Which of 10 crystals of space group P1 has a Debye temperature of 381.63 K, within 20.00 K? The Debye temperature is calculated with MACE-MPA-0 in MACE, one candidate at a time. Earlier calculations provide the volume per atom for every candidate, as listed in the table.

<table>
<tr><th>candidate</th><th>volume per atom (Å³)</th></tr>
<tr><td>Zn12Te10SeS</td><td>28.40</td></tr>
<tr><td>Ru3OsGeSn3</td><td>16.68</td></tr>
<tr><td>ZnCd2Hg3Te6</td><td>35.58</td></tr>
<tr><td>Zn3CdSi2Ge2O12</td><td>9.42</td></tr>
<tr><td>ZrTi2Si3O12</td><td>16.75</td></tr>
<tr><td>Sc2Al3InN6</td><td>12.59</td></tr>
<tr><td>ZrSiGeSnO8</td><td>20.57</td></tr>
<tr><td>ScAl6Ga4InN12</td><td>11.67</td></tr>
<tr><td>LuScSiGeO7</td><td>12.74</td></tr>
<tr><td>GaIn5As4N2</td><td>23.11</td></tr>
</table>

Since earlier results for crystals of space group P1 show that those with a larger volume per atom mostly have a lower Debye temperature, the volume per atom of each candidate offered a guide to where its Debye temperature would lie.

1. LuScSiGeO7 is calculated first. Its Debye temperature is 486.91 K.
2. With the value too high, a candidate with a larger volume per atom follows. ZrTi2Si3O12, whose volume per atom is 16.75 Å³, gives 270.38 K.
3. A straight line through the last two results puts the target at a volume per atom of about 14.69 Å³. Of the candidates left, Ru3OsGeSn3 comes nearest (16.68 Å³), and it gives 331.16 K.

The search stops without a match. Based on the values obtained so far, a suitable crystal would need a volume per atom from 12.74 Å³ to 16.68 Å³, and no remaining candidate has one in that range. Of the crystals computed, Ru3OsGeSn3 came nearest, with 331.16 K.